The strain along [010] under uniaxial stress is sought at which MgSO4 (Cmcm) has a minimum direct gap of 5.661 eV (tolerance 0.004 eV). Runs are done with PBEsol in VASP. Calculations are restricted to the settings 0, +0.8, +1.6 and +2.4 %.

A first run at +1.6 % gives a value of 5.635 eV. This is too low, and the direction is not yet known. A second run at +0.8 % gives 5.663 eV.

This is within tolerance of the target, and the search ends. An interpolation between the runs places exactly 5.661 eV at about +0.857 %.